# Tuning the density of WMoSe3S (Pm) through the strain along [010] under uniaxial stress

The question for WMoSe3S (Pm) is this: at which strain along [010] under uniaxial stress does its density come to 7.524 g/cm³, within 0.007 g/cm³? Calculations with MACE-MPA-0+D3(BJ) in MACE 0.3.16 will tell us. The calculations, however, can be carried out only at -1.6, -0.8, 0, +0.8 and +1.6 %, so any answer has to come from among these settings.

At 0 %, the first calculation gives a value of 7.594 g/cm³.
So far the result is too high. Physics tells us that stretching a crystal usually lowers its density, and following that hint we move to +1.6 %, where the value comes out at 7.523 g/cm³.
That falls within the tolerance, so no further runs are needed, and the search is complete after two runs.
Between the runs, interpolation puts the point of exactly 7.524 g/cm³ near +1.577 %.